An elastic constant C12 of 104.12 GPa, within 5.00 GPa, is sought among 10 crystals that contain aluminium. For this purpose, the candidates are calculated individually with VASP at the optB86b-vdW level.

The following table lists the volume per atom of the candidates as determined in earlier calculations.

```
candidate     structure  volume per atom (Å³)
LiAl              Fd-3m                16.060
KNaAl2Ge2          P4mm                23.759
ScAl3        Cu3Au type                17.111
AlIr7             Fm-3m                14.274
AlAs        zinc blende                23.259
AlCo          CsCl type                11.397
Al2RhOs         Heusler                13.471
LiAl2Rh         Heusler                13.607
AlN           rock salt                 8.344
Al2Ru      antifluorite                16.634
```

Earlier results for crystals that contain aluminium show that those with a larger volume per atom mostly have a lower elastic constant C12. This was used to guide the choice of candidates.

The calculation for AlN, chosen as the first candidate, gives 167.52 GPa. A crystal with a larger volume per atom is required because the result lies above the target. Al2RhOs, with a volume per atom of 13.471 Å³, is calculated next and gives 143.07 GPa. From a linear estimate, a volume per atom of about 21.639 Å³ is expected to give the target. The calculation is therefore performed for AlAs (23.259 Å³), the closest remaining candidate, giving 52.25 GPa. Based on a straight line through the last two values, the target lies at a volume per atom of approximately 17.669 Å³. The closest candidate not yet calculated is ScAl3, at 17.111 Å³, and its result is 42.60 GPa. For ScAl3, the deviation from the target increased rather than decreased, indicating that the volume per atom does not fully account for the result. The search proceeds nonetheless. A crystal with a smaller volume per atom is required because the result lies below the target. LiAl2Rh, with a volume per atom of 13.607 Å³, is calculated next and gives 104.66 GPa. As this value lies within the tolerance of the target, the search among the crystals was concluded with this candidate.